We are looking among 13 crystals of four elements for one with a minimum direct gap of 3.2 eV, give or take 0.1 eV. Candidates are calculated one by one with HSEsol in VASP. The geometries were taken as relaxed with r2SCAN, a different method from the one used for these results. The mean atomic mass of each candidate is already known and is listed below.

```
candidate           mean atomic mass (u)
Zn6Te2Se3S (P3m1)                  76.37
Ga3In4Sb4As3 (Cm)                  98.59
Ba2VInO6 (Fm-3m)                   53.64
Y2AlInN4 (P-4m2)                   46.96
BaMnSbF (P4/nmm)                   83.26
ZnSn2Pb3Se6 (P4mm)                116.52
MgGeSnS3 (P3m1)                    51.97
Mg2HfGeO6 (R3)                     39.57
CaZr2PbO6 (Cmmm)                   52.57
GaIn2SbP2 (Imm2)                   80.51
ScAl2InSe6 (Cm)                    68.76
Cd6Te2Se3S (P3m1)                  99.89
HfAl2PbO6 (P4/mmm)                 53.56
```

Earlier work on crystals of four elements gives a useful rule of thumb: higher mean atomic mass, mostly smaller minimum direct gap. That is what steers the next pick.

The first candidate is Ga3In4Sb4As3, and its minimum direct gap comes out at 0.3 eV. Too low. Next is Ba2VInO6, whose mean atomic mass is lower at 53.64 u, and it gives 3.1 eV. The search is done, since this crystal is the match. Total: two runs.